Which of 13 crystals of four elements has a mean nearest-neighbour distance of 2.8242 Å, within 0.0400 Å? We calculate the mean nearest-neighbour distance one candidate at a time with r2SCAN+rVV10 in VASP 6.6.1.

We start from the mean atomic mass of each candidate, already available and shown below.

```
candidate,mean atomic mass (u)
GaSbTe2Se (R3m),105
Mg2SiSnO6 (R3),29
CoNi4Pt3Si8 (Cm),69
Y2Pt2BiSb (R3m),150
PtSnSe2S2 (Pm),89
La2WMoN6 (Pmm2),64
Ba2TiSnO6 (Fm-3m),54
VMoP2I2 (P-6m2),77
TaWSeS3 (C2/m),90
Al4GaInN6 (P3m1),31
YSc4GaN6 (Cm),35
Si5Ge3Sn2C4 (R3m),46
Zr3Ni2RuSi3 (P3m1),64
```

The choice is guided by earlier results for crystals of four elements: where the mean atomic mass is higher, the mean nearest-neighbour distance is mostly larger as well. Starting with PtSnSe2S2, we obtain 2.4757 Å. This is too low, so the next candidate has a higher mean atomic mass: GaSbTe2Se, with 105 u. It gives 2.8402 Å. With this, the crystal that was looked for is found.